Candidates come from a set of 10 crystals that contain indium, and PET-MAD-S 1.6 calculations in UPET give the density of each in turn until one reaches 5.27 g/cm³, within 0.20 g/cm³. The mean atomic mass of each candidate is already known and appears in the table below.

```
candidate   structure  mean atomic mass (u)
In2CuSn        P2_1/m                102.97
InAu3      Cu3Au type                176.43
GaIn4Sb5           Cm                113.78
In3As2N         I-4m2                 84.72
AlInAs2           R3m                 72.91
GaIn6As7          R3m                 91.65
AlInP2           P3m1                 50.94
GaIn2As2P        Imm2                 80.03
GaInSbP          Pmm2                 84.32
InAg3            Pmm2                109.61
```

Among crystals that contain indium, a higher mean atomic mass mostly goes with a higher density, according to earlier results. The search uses this to choose among the candidates. The first candidate is AlInAs2, with a density of 4.73 g/cm³. To bring the result up toward the target, we choose a higher mean atomic mass: GaIn2As2P with 80.03 u, giving 5.20 g/cm³. That identifies the crystal in question, which ends the search after two runs.